**VWSi2Ge2 (P4/mmm): steering its strain normal to the plane with the biaxial strain in the (001) plane**

Calculations with optB88-vdW in CP2K are used to find the biaxial strain in the (001) plane at which the strain normal to the plane of VWSi2Ge2 (P4/mmm) comes to −0.4 %, within 0.1 %. The available runs cover -2, -1, +1 and +2 % and nothing in between.

A first run at +2 % returns −0.8 %.

It is known that a crystal that is stretched in a plane usually gets thinner across it. With the current value too low, the search moves to +1 % and obtains −0.4 %.

This lies close enough to the target to end the search.